I go through 11 crystals that contain germanium one by one, calculating the bulk modulus with PET-OMat-S in UPET, until one is within 4.0 GPa of 42.0 GPa.

The volume per atom of every candidate is known from earlier calculations. I list them here.

```
candidate       structure  volume per atom (Å³)
Zn4SiGe2SnN8           P1                  12.0
Zn2Ge2SbP3             C2                  22.5
ZrHf3Pt4Ge4         P-43m                  19.7
Ge3As4              P-43m                  24.2
LiFe6SiGe3            R3m                  12.6
Ge2SnAs              Pmm2                  22.1
Mn2CoRuGe2          P-6m2                  13.2
Pd2Ir2SiGe           P3m1                  15.3
NiPd3Ir4Si5Ge3         Pm                  15.0
Mg8Si3Ge            Pm-3m                  21.6
HfTaGe             I4/mmm                  18.4
```

My choice follows earlier results for crystals that contain germanium, in which a larger volume per atom mostly came with a lower bulk modulus.

Run 1 is HfTaGe, giving 157.6 GPa. Too high, so next a crystal with a larger volume per atom: Ge3As4, at 24.2 Å³. It gives 41.5 GPa. That is the one. I stop here.